To settle which biaxial strain in the (0001) plane yields a strain normal to the plane of −0.087 % for BN (P6_3/mmc), within 0.009 %, a series of vdW-DF-cx calculations was run in SIESTA 5.4.2. Runs are available at -2.4, -1.2, +1.2 and +2.4 % and at no other settings.

At −1.2 %, the opening run comes out at 0.005 %. It is known that a crystal that is stretched in a plane usually gets thinner across it. Since the value found so far is too high, the search shifts accordingly to +1.2 %, where the result is −0.046 %. A straight line through the last two runs reaches the target at about +3.1 %. The nearest available setting is +2.4 %, which gives −0.093 %. That falls inside the tolerance, which brings the search to a close.